We want the volume per atom of GeSnO4 (Pnc2) to come to 10.220 Å³, give or take 0.030 Å³, and we look for the biaxial strain in the (001) plane that does this. Each run is an r2SCAN calculation in VASP 6.6.1. Only -3, -1.5, 0, +1.5 and +3 % can be chosen as settings for a run.

We begin with 0 %, which gives 10.539 Å³.

So far the result is too high. We know that stretching a crystal usually gives it more volume, and this tells us which side to move to. The next setting is -1.5 %, and it gives 10.379 Å³.

A straight line through the last two runs reaches the target at about -3.0 %. The nearest setting available is -3 %, and it gives 10.234 Å³.

This is close enough to 10.220 Å³, so the search is complete after three runs.